### Finding the biaxial strain in the (010) plane that gives ZrHf2TiSi4 (Pm) a chosen density

Calculations with r2SCAN in VASP locate the biaxial strain in the (010) plane at which the density of ZrHf2TiSi4 (Pm) comes to 7.615 g/cm³, accepting a deviation of 0.020 g/cm³. We compute this quantity only at -1.6, -0.8, 0, +0.8 and +1.6 %.

Starting at -1.6 %, we obtain a value of 7.766 g/cm³. With the current value too high, we turn to -0.8 %, because stretching a crystal usually lowers its density. This run yields 7.686 g/cm³. The straight line through the two most recent points crosses the target at roughly -0.09 %. Running at 0 %, as close as the settings allow, gives 7.609 g/cm³. With this value inside the tolerance around the target of 7.615 g/cm³, the search concludes.